The question is at which biaxial strain in the (0001) plane the volume per atom of MgGeN2 (R3m) reaches 12.282 Å³, within 0.030 Å³. I answer it with PBE calculations in VASP. My calculations are restricted to the settings -1.5, -0.75, 0, +0.75 and +1.5 %, so I cannot evaluate any value in between.

I start at 0 %. The result is 12.431 Å³. The result so far is too high. Since stretching a crystal usually gives it more volume, I move to -1.5 %, which gives 12.131 Å³.

A straight line through the last two runs reaches the target at about -0.74 %. The nearest available setting is -0.75 %, which gives 12.281 Å³. With this the target is met, and I close the search after three runs.